## Tuning the volume per atom of Sc2O3 (R3m) by strain along [11-20] under uniaxial stress

The aim here is to find the strain along [11-20] under uniaxial stress at which the volume per atom of Sc2O3 (R3m) reaches 12.161 Å³, within 0.006 Å³. The calculations use PBEsol in VASP. Only the settings -2.4, -1.2, 0, +1.2 and +2.4 % were available for the calculations.

Starting with −1.2 %, we get 12.101 Å³. The value so far is too low. Since stretching a crystal usually gives it more volume, the next setting should lie on the side that corrects this, so we try 0 %, which gives 12.132 Å³. Drawing a straight line through the last two results, we expect the target at about +1.1 %. The nearest setting we can use is +1.2 %. It gives 12.159 Å³. That is close enough to the target of 12.161 Å³, and the search stops after three runs.